# Candidates for a given maximum zone-centre phonon frequency without LO shift among crystals that contain iodine

The question addressed is which of 12 crystals that contain iodine has a maximum zone-centre phonon frequency without LO shift of 641.1 cm⁻¹, within 20.0 cm⁻¹. The maximum zone-centre phonon frequency without LO shift is calculated one candidate at a time with PET-OMat-S in UPET 0.3.1. The following table lists the volume per atom of the candidates, taken from earlier calculations.

\begin{tabular}{lrr}
\hline
candidate & structure & volume per atom (Å³) \\
\hline
K3ErI6 & Fm-3m & 51.131 \\
K2InAuI6 & P4/mmm & 42.057 \\
K4SrSe2I2 & P4/mmm & 47.882 \\
Ni2PI & P-6m2 & 16.769 \\
CuI & zinc blende & 27.843 \\
Mg2AsI & P3m1 & 27.282 \\
NaSr2SiI & P4mm & 43.963 \\
Na2PtI6 & Fm-3m & 38.953 \\
NaLaPI & P4/mmm & 30.441 \\
VHI & P6\_3/mmc & 23.387 \\
Co2IN & P3m1 & 15.232 \\
MnZnPI & P3m1 & 22.623 \\
\hline
\end{tabular}

In choosing candidates, use is made of earlier results for crystals that contain iodine, in which a lower maximum zone-centre phonon frequency without LO shift was mostly found where the volume per atom was larger.

A first calculation was made for K2InAuI6, giving 133.0 cm⁻¹.

Since the result was too low, NaLaPI was chosen next for its smaller volume per atom of 30.441 Å³. A value of 191.4 cm⁻¹ was obtained.

The value is too low. The search moves to a smaller volume per atom. For Ni2PI, with 16.769 Å³, the result is 282.1 cm⁻¹.

To bring the result up, a candidate with a smaller volume per atom is needed. The next calculation is for Co2IN, with a volume per atom of 15.232 Å³, and gives 641.3 cm⁻¹.

The target of 641.1 cm⁻¹ is met by this crystal, so the search is ended here.